MgZnO2 (Pmn2_1): adjusting thickness of a film with (100) faces to reach a target minimum direct gap

Target: a minimum direct gap of 4.003 eV for MgZnO2 (Pmn2_1), with a tolerance of 0.003 eV. The setting to vary is the thickness of a film with (100) faces, and the calculations use HSE06@PBE in GPAW. Before these calculations, the structures were relaxed with PBEsol. The settings available for the runs are 4.9, 6.5, 8.2 and 9.8 Å, and no others.

Run one is at 9.8 Å. It gives 3.910 eV.

The value from the first run, made at the extreme setting, is too low. With only one direction left, we take 8.2 Å next. The result is 3.943 eV.

The last step went the right way but not far enough, so we go further, to 6.5 Å. It gives 3.996 eV.

The value moved toward the target without reaching it, so we continue to 4.9 Å and get 4.004 eV.

The result matches the target within the tolerance, so we stop here.